## The biaxial strain in the (10-10) plane at which Rh2O3 (R-3c) reaches a given strain normal to the plane

This part of the data set asks at which biaxial strain in the (10-10) plane the strain normal to the plane of Rh2O3 (R-3c) reaches -1.41 %, within 0.20 %. The answer comes from calculations with PBE in Quantum ESPRESSO 7.5. The settings covered by the runs are -1.5, -0.75, +0.75 and +1.5 %. No other settings can be checked with this data.

Starting at -0.75 %, the calculation gives 0.78 %. Because a crystal that is stretched in a plane usually gets thinner across it, a value that is too high tells us which side to search next. The next setting is +1.5 %, with a result of -1.51 %. That lies close enough to the target of -1.41 %, so no further runs are needed.